The target is a volume per atom of 23.18 Å³ for GaAs (zinc blende), within 0.08 Å³, and the setting to find is the biaxial strain in the (001) plane. The runs used r2SCAN in VASP 6.6.1. Settings other than -3, -1.5, 0, +1.5 and +3 % cannot be run.

Starting at 0 % gives 22.76 Å³.

The value so far is too low. Since stretching a crystal usually gives it more volume, the next run was +1.5 %, which gave 23.14 Å³. So the setting is +1.5 %: it gives 23.14 Å³, close enough to 23.18 Å³.